The strain along [0001] under uniaxial stress at which ScInN2 (R-3m) reaches the mean nearest-neighbour distance I was after

At which strain along [0001] under uniaxial stress does the mean nearest-neighbour distance of ScInN2 (R-3m) come to 2.2397 Å, within 0.0004 Å? I tried to answer this with LDA calculations in CP2K. I could only run the calculations at -2.25, -1.5, -0.75 and 0 %, so the answer has to come from those settings.

The first calculation, at 0 %, comes out at 2.2454 Å.

So far the value was too high. It is well established that stretching a crystal usually moves its atoms apart, so the next setting to try was -1.5 %, and it gave 2.2399 Å. That result lies within the tolerance, so two runs were all it took.